# Finding the strain along [110] under uniaxial stress that gives ScInN2 (P4/mmm) a chosen maximum zone-centre phonon frequency without LO shift

Which strain along [110] under uniaxial stress gives ScInN2 (P4/mmm) a maximum zone-centre phonon frequency without LO shift of 532.2 cm⁻¹, within 0.7 cm⁻¹? To find out, we calculate the maximum zone-centre phonon frequency without LO shift with r2SCAN in the unnamed plane-wave code at several settings. We can carry out runs at 0, +1.2, +2.4 and +3.6 % and at no other settings.

At 0 %, the starting point, the result is 526.9 cm⁻¹. An extreme setting was used first, and it produced a value below what we want. The search can only go one way from there. The next run, with +2.4 %, gives 536.2 cm⁻¹. A straight line through the last two runs reaches the target at about +1.4 %. The nearest setting available is +1.2 %, which gives 531.7 cm⁻¹. This is within the tolerance, and the search ends here after three runs.

For reference, every run from the steps above is collected in the following table, in the order in which it was made.

| strain (%) | max. phonon at Γ, no LO shift (cm⁻¹) |
|---|---|
| 0 | 526.9 |
| 2.4 | 536.2 |
| 1.2 | 531.7 |